### Adjustment of the c-axis lattice thermal conductivity at 300 K of AlN (wurtzite) by variation of biaxial strain in the (0001) plane

At which biaxial strain in the (0001) plane does AlN (wurtzite) attain a c-axis lattice thermal conductivity at 300 K of 233 W/(m K), within 4 W/(m K)? The question was addressed by a series of PBEsol calculations in VASP. Runs can be carried out at -1.2, 0, +1.2 and +2.4 % and at no other settings.

The search was started at 0 %, where a value of 289 W/(m K) was obtained. Being above the target, this value calls for a second run to show which way to go. At +2.4 %, 235 W/(m K) was obtained. This lies within the tolerance, and the search was completed.